A search among films with (010) faces for a chosen ionisation energy

Here the question is which of 11 films with (010) faces reaches an ionisation energy of 5.7 eV, give or take 0.1 eV. The ionisation energy is computed for one candidate at a time, with LDA in SIESTA. Before these calculations, all structures were relaxed with a different method, PBE.

The band gap of each candidate is known from earlier calculations and is listed in the table below.

| candidate | crystal structure | film | band gap (eV) |
|---|---|---|---|
| Si5Ge(010) | Imm2 | 11.7 Å, H-capped | 0.904 |
| AlGa2SbAs2(010) | Cm | 8.4 Å | 0.961 |
| Al6SbAs4P(010) | Cm | 12.3 Å | 0.855 |
| Al2GaInN4(010) | Cm | 8.1 Å | 1.402 |
| K2TaAgS4(010) | Fddd | 16.9 Å | 1.735 |
| TaNbO5(010) | P2_1/m | 9.6 Å | 1.845 |
| Si7Ge(010) | Cmm2 | 14.2 Å, H-capped | 0.416 |
| Y2O3(010) | Pbcn | 11.6 Å | 2.863 |
| K2Au2GeSe4(010) | Fddd | 10.5 Å | 1.381 |
| SrMgF4(010) | Cmc2_1 | 22.1 Å | 6.073 |
| YScN2(010) | C2/m | 8.3 Å | 0.282 |

Among films with (010) faces, a larger band gap has mostly gone with a higher ionisation energy in earlier results. This guides which candidate to try next.

The first candidate is Si5Ge(010), and its ionisation energy comes out as 4.7 eV. Because the last result is too low, the next choice is TaNbO5(010), a crystal with a larger band gap (1.845 eV). It gives 6.3 eV. A linear estimate from the last two results places the target near a band gap of 1.492 eV. The nearest remaining candidate is Al2GaInN4(010) (1.402 eV), which yields 5.7 eV. The result is within the tolerance, so this is the crystal we were looking for.